To find the pressure that brings the minimum direct gap of SrSe (rock salt) to 2.278 eV (within 0.020 eV), I ran a series of PBEsol calculations in VASP. I can only run the calculations at 0, 2, 4 and 8 GPa, so the answer has to come from one of those settings.

First I tried 4 GPa. That gives 2.443 eV.

This is above the target, but one run isn't enough to know where to go, so the second run was at 0 GPa, giving 2.619 eV.

The straight line through the last two results hits the target around 7.7 GPa. The closest setting is 8 GPa, and that gives 2.278 eV.

This one is on target: 8 GPa gives 2.278 eV. In total I needed three runs.